The target is a defect formation energy of 0.31 eV, within 0.07 eV, among 12 point defects in crystals that contain silver. Each candidate is calculated separately with PBEsol in VASP.

Earlier calculations supply the following values of maximum shift of a host atom:

<table>
<tr><th>candidate</th><th>crystal structure</th><th>defect</th><th>max. shift of a host atom (Å)</th></tr>
<tr><td>AgAsS2</td><td>R-3</td><td>Ag interstitial, cell of 25 atoms</td><td>0.144</td></tr>
<tr><td>SrAg2Si2</td><td>I4/mmm</td><td>Ag-on-Si antisite, cell of 25 atoms</td><td>0.177</td></tr>
<tr><td>AgAuF4</td><td>I4/mcm</td><td>Ag vacancy, cell of 23 atoms</td><td>0.248</td></tr>
<tr><td>AgO</td><td>I4_1/a</td><td>O vacancy, cell of 31 atoms</td><td>0.332</td></tr>
<tr><td>AgCl</td><td>rock salt</td><td>Ag vacancy, cell of 31 atoms</td><td>0.081</td></tr>
<tr><td>AlAg</td><td>Pm</td><td>Al-on-Ag antisite (site 3 of 4), cell of 32 atoms</td><td>0.092</td></tr>
<tr><td>AgAuTe4</td><td>P2/c</td><td>Ag-on-Au antisite, cell of 24 atoms</td><td>0.058</td></tr>
<tr><td>LiAgSe</td><td>P2_1</td><td>Ag-on-Li antisite (4-fold site), cell of 24 atoms</td><td>0.448</td></tr>
<tr><td>Mg14AgSb</td><td>P-6m2</td><td>Sb-on-Mg antisite (next to 2 Ag and 10 Mg), cell of 32 atoms</td><td>0.120</td></tr>
<tr><td>AgSbTe2</td><td>R-3m</td><td>Te-on-Ag antisite, cell of 28 atoms</td><td>0.193</td></tr>
<tr><td>InAgPt3O8</td><td>R3m</td><td>O vacancy (site 4 of 4), cell of 25 atoms</td><td>0.742</td></tr>
<tr><td>Ti2Ag2SiGe</td><td>Pmn2_1</td><td>Ti vacancy (7-fold site), cell of 23 atoms</td><td>0.143</td></tr>
</table>

Earlier results for point defects in crystals that contain silver show that those with a larger maximum shift of a host atom mostly have a higher defect formation energy. This guides the choice. First comes the Ag-on-Li antisite in LiAgSe, which gives 1.84 eV. This is above the target. A candidate with a smaller maximum shift of a host atom should help, and the Ag-on-Au antisite in AgAuTe4 has one, at 0.058 Å. Its result is 0.31 eV. The search therefore ends here with the crystal sought.